For ZnHgSe2 (Cm), I searched for the strain along [001] under uniaxial stress that sets its band gap to 0.86 eV, within 0.01 eV, using HSE06 in VASP. Before these calculations, I had relaxed the crystal structures with r2SCAN. Only the following settings could be computed: -1, 0, +1 and +2 %.

My first run, at 0 %, gives 0.93 eV.

Too high, but a single run does not show which way the value moves. A second run at +1 % gives 0.90 eV.

Fitting a straight line to the last two runs points to about +2.3 %. The nearest setting, +2 %, gives 0.86 eV.

That is close enough to the target of 0.86 eV, so the search ends after three runs.